# Worked exercise: screening crystals that contain aluminium for a given minimum direct gap

Out of 10 crystals that contain aluminium, the aim was to find one with a minimum direct gap of 2.923 eV, allowing 0.080 eV. Candidates were calculated one after another with r2SCAN+D3(BJ) in GPAW. The table below lists the volume per atom of each candidate, taken from earlier calculations.

```
candidate           volume per atom (Å³)
AlN (zinc blende)                   10.4
Al2GaInN4 (P-42m)                   11.8
Al2Ga2Se3S (P3m1)                   23.9
Al4As3P (Pmm2)                      22.0
AlAs (zinc blende)                  22.6
Al2TeSe (R3m)                       28.0
AlGaSbAs (R3m)                      25.4
AlInSbAs (Pmm2)                     28.2
AlBN2 (Pmm2)                        11.6
AlGaSeS (P3m1)                      23.2
```

For crystals that contain aluminium, earlier results indicated that a larger volume per atom mostly went with a smaller minimum direct gap. We used this to choose among the candidates.

We began with Al4As3P and obtained 1.760 eV. Since the value was below the target, the search moved to a smaller volume per atom with AlBN2, at 11.6 Å³, which gave 2.961 eV. At 2.961 eV, the result for AlBN2 met the target, and two runs had been needed in all.